The goal is an elastic constant C12 of 46.5 GPa, within 5.0 GPa. The candidates are 11 crystals of the CsCl type. We calculate them one after the other with optB88-vdW, using SIESTA 5.4.2.

For each candidate, the mean nearest-neighbour distance is known from earlier work. Here are the values.

```
candidate  mean nearest-neighbour distance (Å)
AlCu                                     2.603
LaAg                                     3.287
LaCd                                     3.378
AlCo                                     2.479
ZnNi                                     2.491
AlRu                                     2.616
NiSn                                     2.769
TiPt                                     2.752
TiRu                                     2.671
LaIn                                     3.428
MgAg                                     2.877
```

Among crystals of the CsCl type, the elastic constant C12 is mostly lower where the mean nearest-neighbour distance is larger. This is known from earlier results. We choose candidates with it in mind.

Candidate 1 is AlRu. We get an elastic constant C12 of 140.6 GPa. The result is too high. Next comes a crystal with a larger mean nearest-neighbour distance. We take LaAg (3.287 Å) and get 56.1 GPa. The linear estimate for the mean nearest-neighbour distance is about 3.363 Å. No crystal left matches it exactly. LaCd comes closest with 3.378 Å and gives 49.0 GPa. The search ends here, after three runs. This is the crystal we looked for.